# Finding the pressure that gives CsPbHCO3 (P-6m2) a target band gap

The aim of this search is to find the pressure at which the band gap of CsPbHCO3 (P-6m2) reaches 1.181 eV, within 0.010 eV. The question is answered with r2SCAN calculations in GPAW. It should be kept in mind that the runs are restricted to the settings 0, 1.5, 3 and 4.5 GPa.

The first calculation, at 3 GPa, gives 1.261 eV. The value lies above the target. Since one run alone does not indicate the direction to take, a second calculation is done at 4.5 GPa, which gives 1.180 eV. This is close enough to the target to end the search, which took two runs in total. If the results are interpolated, the setting for exactly 1.181 eV comes out at roughly 4.48 GPa.